This section finds the pressure giving MoP (WC type) a lattice parameter c of 3.169 Å, within 0.001 Å, using PBEsol calculations in VASP 6.6.1. Runs exist for 0, 2, 4 and 6 GPa only. Other settings are not covered.

At 0 GPa, the first calculation yields 3.174 Å.

The current value is too high. Since pressure usually shortens the lattice parameters, the next setting is 2 GPa, which gives 3.169 Å.

That lies within the tolerance, so no further runs are made.